The task was to identify, among 15 crystals that contain potassium, a crystal with a band gap of 1.84 eV ± 0.30 eV. I calculated candidates one by one using PBEsol in VASP. For every candidate, the mean atomic mass was known beforehand. It is listed below.

| candidate | structure | mean atomic mass (u) |
|---|---|---|
| KMgF3 | Cmmm | 24 |
| KAg4Br | I4/mcm | 92 |
| KBr | P-3m1 | 60 |
| K2Br | antifluorite | 53 |
| K3SBr | Pm-3m | 46 |
| K8Pt4H | Pm | 84 |
| K4TaNb3O12 | Cmmm | 40 |
| KMgF3 | cubic perovskite | 24 |
| K3Pd | Cu3Au type | 56 |
| KCl | CsCl type | 37 |
| K2Ag2O5 | P4/mmm | 42 |
| KBr | I4mm | 60 |
| KBr | rock salt | 60 |
| KI | Cm | 83 |
| K8MgZn7F24 | P1 | 31 |

Earlier results for crystals that contain potassium show that those with a higher mean atomic mass mostly have a smaller band gap. I use this to guide the choice.

1. I began with K2Br, whose band gap I calculated as 0.00 eV.
2. Since the value falls short of the target, I took KCl, whose mean atomic mass is lower at 37 u. The result was 4.96 eV.
3. A straight line through the last two results puts the target at a mean atomic mass of about 47 u. Of the remaining candidates, K3SBr comes nearest (46 u), and it gave 1.70 eV.

That matches the target of 1.84 eV within the tolerance, so this is the crystal I was after.